### Searching crystals that contain boron for a target band gap

Search among 16 crystals that contain boron for one with a band gap of 0.9 eV, with a tolerance of 0.2 eV. The band gap of each candidate is calculated in turn, with r2SCAN in GPAW 26.7.0. No relaxation was part of these runs. The structures had already been relaxed with PBEsol.

Candidates and their known mean atomic mass:

| candidate | mean atomic mass (u) |
|---|---|
| AlBN2 (C2) | 16.45 |
| ZrHf2BCN (Pm) | 80.84 |
| ScAlBN3 (P3m1) | 20.79 |
| BAsO4 (I-4) | 24.95 |
| CoNiB (Ima2) | 42.81 |
| TaB2 (P6/mmm) | 67.52 |
| AgSiB (P6_3/mmc) | 48.92 |
| GaB2P3 (P3m1) | 30.71 |
| MgTiB2O6 (R-3) | 18.98 |
| AlBN2 (P3m1) | 16.45 |
| AlGa2BP4 (Pm) | 37.64 |
| Nb2VB6 (R-3m) | 33.51 |
| Mn2AlB2 (Cmmm) | 31.70 |
| BPS4 (I-4) | 28.34 |
| AlB2 (P6/mmm) | 16.20 |
| B12SbP (R3m) | 20.18 |

Previous data on crystals that contain boron link a higher mean atomic mass to a smaller band gap in most cases, and that steers which candidate comes next.

1. First candidate: Mn2AlB2, with a band gap of 0.0 eV.
2. With the value too low, ScAlBN3 comes next for its lower mean atomic mass of 20.79 u, and it gives 0.7 eV.

Close enough to 0.9 eV. This crystal is the one, found after two runs.